Among 12 crystals of space group P3m1, one with a volume per atom of 29.39 Å³, within 0.90 Å³, is sought. Calculations use PET-OMat-S in UPET, for one candidate at a time.

Each candidate is listed below with its known mean atomic mass.

| candidate | mean atomic mass (u) |
|---|---|
| NiPd2IrSi2 | 87 |
| GeSn5 | 111 |
| Al4GaP7N12 | 23 |
| TiTa3C4 | 80 |
| Zn4Te2SeS | 78 |
| VMnSbAs | 76 |
| Al2GaSbP2 | 51 |
| Zn2BeSe2S | 55 |
| CoNiCu | 60 |
| SiSn2Pb5 | 163 |
| ZrCrCN | 42 |
| SiGe2Sn3 | 88 |

Earlier work on crystals of space group P3m1 shows a trend. A higher mean atomic mass mostly comes with a larger volume per atom. The next candidate is chosen with this in mind.

First comes Zn4Te2SeS. Its result is 25.71 Å³.

Too low. The next candidate should have a higher mean atomic mass. SiGe2Sn3, at 88 u, gives 29.51 Å³.

This crystal meets the target of 29.39 Å³. No more candidates need testing.